We look for the biaxial strain in the (100) plane that brings the density of IrRuO4 (Cmmm) to 9.573 g/cm³, with a tolerance of 0.020 g/cm³, using PBEsol calculations in VASP 6.6.1. Calculations can only be run at the following settings: -2.25, -1.5, -0.75 and 0 %.

Starting at -1.5 %, we obtain 9.671 g/cm³. The current value is too high, and stretching a crystal usually lowers its density. This points towards -0.75 %, where the result is 9.567 g/cm³. As this falls within the tolerance, we stop the search, having made two runs in total. Interpolated between the runs, the value of exactly 9.573 g/cm³ lies at about -0.793 %.